Volume per atom of InAg5Sn2 (Pmm2) as a function of pressure

Calculations with PBE in VASP are used to locate the pressure at which the volume per atom of InAg5Sn2 (Pmm2) equals 20.36 Å³ to within 0.05 Å³. Runs are available only at 0, 1, 2 and 4 GPa.

A first calculation at 0 GPa yields 20.67 Å³. The current value is too high, and pressure lowers the volume per atom. This points to 2 GPa as the next setting. It gives 20.08 Å³. A straight line through the last two runs reaches the target at about 1.1 GPa. The nearest available setting, 1 GPa, gives 20.36 Å³. The value falls inside the tolerance, and the search ends here.